The target is a band gap of 2.8 eV, within 0.1 eV, among 10 crystals that contain aluminium. Each candidate's band gap is calculated in turn with r2SCAN+D3(BJ) in GPAW. The geometries come from a prior relaxation with PBEsol.

For every candidate, the mean atomic mass is known in advance:

| candidate | structure | mean atomic mass (u) |
|---|---|---|
| AlAs | wurtzite | 51 |
| GaAlSb2 | Cm | 85 |
| AlNO4 | I-4 | 17 |
| AlGaTlSb3 | P3m1 | 111 |
| Al2AsP | R3m | 40 |
| AlGa2As3 | P3m1 | 65 |
| BaAlSiH | P3m1 | 48 |
| AlGaSe3 | Cc | 67 |
| Al3AsP2 | Imm2 | 36 |
| AlGa6InO12 | P1 | 38 |

Among crystals that contain aluminium, a higher mean atomic mass has mostly gone with a smaller band gap in earlier results. That guided the choice here.

The first candidate is AlGaTlSb3, with a band gap of 0.0 eV. Too low. I moved to a lower mean atomic mass with AlGaSe3 (67 u), which gives 2.0 eV. The linear estimate from the last two results is a mean atomic mass of about 49 u. The closest remaining candidate is BaAlSiH, at 48 u, giving 0.9 eV. Contrary to expectation from mean atomic mass, the result for BaAlSiH lies further from the target. The search continues with another candidate. Since the value is too low, the next choice is AlNO4, whose mean atomic mass is lower at 17 u. The result is 6.7 eV. A linear estimate through the last two results puts the mean atomic mass at about 38 u. The nearest remaining crystal, AlGa6InO12 at 38 u, gives 2.8 eV. This crystal is the one being sought, so the search ends after five runs.